Search among crystals of space group R3 for a given band gap

Target: a band gap of 3.196 eV, within 0.100 eV, among 10 crystals of space group R3. Calculations run one candidate at a time, with LDA in SIESTA. Geometries come from an earlier relaxation with PBEsol.

For guidance, the known mean atomic mass of all candidates:

| candidate | mean atomic mass (u) |
|---|---|
| ScAl3O6 | 22 |
| Na2TaNbO6 | 42 |
| Y2AlGaO6 | 37 |
| Zn2GeSnO6 | 42 |
| Na2Li2TaNb3O12 | 36 |
| Ti2MnPbO6 | 45 |
| CdPO3 | 38 |
| ScIn3O6 | 49 |
| YAlGaInO6 | 40 |
| Ru4Si3Ge | 70 |

For crystals of space group R3, earlier calculations found a smaller band gap mostly where the mean atomic mass is higher. The next candidate is picked on that basis.

A first calculation for Ru4Si3Ge gives 0.173 eV. To raise the result, the next crystal has a lower mean atomic mass: Ti2MnPbO6, at 45 u. Its calculation gives 1.222 eV. Since the value is too low, Na2Li2TaNb3O12 is tried next for its lower mean atomic mass of 36 u. It gives 3.002 eV. That is below the target, so the next candidate should have a lower mean atomic mass: ScAl3O6, whose mean atomic mass is 22 u. It gives 5.062 eV. Na2Li2TaNb3O12 gave the closest result, 3.002 eV. By the rule guiding the search and the results so far, the wanted crystal needs its mean atomic mass between 22 u and 36 u. No untried candidate is in that window, so the search stops after four runs.